Finding a target density among crystals that contain silver

Among 13 crystals that contain silver, I searched for the one whose density is 11.97 g/cm³, with a tolerance of 0.30 g/cm³. I calculated the density for each candidate in turn using PBE in VASP 6.6.1.

The table below lists the mean atomic mass of each candidate, which was already known.

```
candidate      structure  mean atomic mass (u)
AgHg               P2_13                154.23
AlCd2Ag            F-43m                 89.92
MgTiTlAg           F-43m                 96.11
AgReS4             Fd-3m                 70.39
GaInAg2Te4          Ama2                113.84
LiAgIBr              R3m                 80.40
Co3Ag3Au2Sn4        P2/m                114.10
AgBF4               Cmcm                 32.45
CoCu4Ag               Cm                 70.16
Mn2CuAgAs2        P2_1/m                 71.86
Y6ZnAg             P-6m2                 88.34
In4Ag               Ccce                113.43
AgAu3         Cu3Au type                174.69
```

My choice was guided by a trend in earlier results for crystals that contain silver: those with a higher mean atomic mass mostly also have a higher density.

1. The search started with Co3Ag3Au2Sn4, whose density turned out to be 10.70 g/cm³.
2. Because the result was too low, I looked for a higher mean atomic mass and chose AgHg at 154.23 u. I got 12.15 g/cm³.

This crystal is the one I was looking for, so the search ended there.